Which of 10 films with (010) faces that contain oxygen has an ionisation energy of 4.28 eV, within 0.10 eV? The ionisation energy is calculated with PBE in Quantum ESPRESSO, one candidate at a time. Values of mean nearest-neighbour distance for the candidates are known from earlier calculations and are given in the following table.

```
candidate     crystal structure    film  mean nearest-neighbour distance (Å)
LaYO3(010)               P2_1/m   7.6 Å                               2.2239
SiGeO4(010)                Cmmm   6.2 Å                               1.7932
SiO2(010)                Pna2_1   7.1 Å                               1.5892
LaTaO4(010)              Cmc2_1  22.5 Å                               2.0367
MgV2O6(010)                C2/m   6.9 Å                               1.7251
ZrTiO4(010)                  Pc   5.0 Å                               1.9189
ZnCdO2(010)                  Cm   3.4 Å                               1.9265
HfGeO4(010)                Cmmm  13.4 Å                               1.9439
Na2PtO2(010)               Immm   4.6 Å                               2.1415
Ta2O5(010)                 Cmmm  19.7 Å                               1.9453
```

The selection was guided by earlier results for films with (010) faces that contain oxygen, according to which those with a larger mean nearest-neighbour distance mostly have a lower ionisation energy. For ZrTiO4(010), taken first, the ionisation energy is found to be 7.61 eV. To bring the value down, LaYO3(010) is calculated (mean nearest-neighbour distance 2.2239 Å, larger): 4.28 eV. This matches the target within the tolerance, and the search ends with this crystal.